At what thickness of a film with (001) faces does the density of states near the Fermi level of TiSi2 (Cmcm) come to 0.37 states/eV per atom, within 0.02 states/eV per atom? Calculations with PBEsol in SIESTA 5.4.2 provide the answer. The geometry of each crystal comes from a prior relaxation with PBE. I could run the calculations only at the following settings: 3.6, 5.4, 7.2 and 8.9 Å.

A first run at 3.6 Å resulted in 0.74 states/eV per atom. At the extreme setting used first, the result came out too high. This left settings on one side only, and the following run, at 7.2 Å, gave 0.46 states/eV per atom.

The change was in the right direction but too small. A run at 8.9 Å gave 0.36 states/eV per atom. Since this value lies within the tolerance, no further runs were needed, and the search took three runs in total.